### Density of Zn2SeS (P3m1) and the biaxial strain in the (0001) plane required for a given value

Which biaxial strain in the (0001) plane gives Zn2SeS (P3m1) a density of 4.707 g/cm³, to a tolerance of 0.009 g/cm³? Runs with Stillinger-Weber in LAMMPS 22 Jul 2025 settle the question. The settings open to calculation are restricted to -3.6, -2.4, -1.2 and 0 %.

The first calculation, at -2.4 %, yields 4.833 g/cm³. The value so far is too high. Since stretching a crystal usually lowers its density, the next setting is -1.2 %, which gives 4.771 g/cm³. From the last two runs, a linear estimate puts the target at about 0.0 %. At 0 %, the nearest setting to this, the result is 4.707 g/cm³. That result lies within the tolerance, and the search is complete.